At which biaxial strain in the (100) plane does the strain normal to the plane of Si7Ge3 (Cm) reach −0.567 %, within 0.100 %? Calculations with Tersoff in LAMMPS 22 Jul 2025 answer this. Runs are possible only at -2, -1, +1 and +2 %.

The search starts at −1 % with a result of 0.637 %. So far the value is too high. Given that a crystal that is stretched in a plane usually gets thinner across it, +1 % is run next and produces −0.611 %. The result lies within the tolerance of the target, and the search stops after two runs. By interpolation, the setting for exactly −0.567 % is about +0.93 %.